Locating a target lattice parameter b for ZrTi3Si4 (Pm) by scanning the share of Si replaced by Al

Using the unnamed code at the PBEsol level, we search for the share of Si replaced by Al that brings the lattice parameter b of ZrTi3Si4 (Pm) to 3.6664 Å within 0.0007 Å. Runs are available at 0, 3.12, 6.25 and 12.5 % and at no intermediate values.

Initially, at 12.5 %, the value is 3.6783 Å. An initial calculation at the limit of the range gave a value above the target. Only settings in one direction are therefore left, and 3.12 % follows with 3.6646 Å. The target lies between the results at 3.12 % and 12.5 %, so 6.25 % is tried next. It gives 3.6683 Å. The search ends without a match. Results for 3.12 % and 6.25 %, which are adjacent settings, bracket the target of 3.6664 Å, but both fall outside the tolerance. Of the two, 3.12 % comes closest at 3.6646 Å. Linear interpolation places the target near 4.6 %.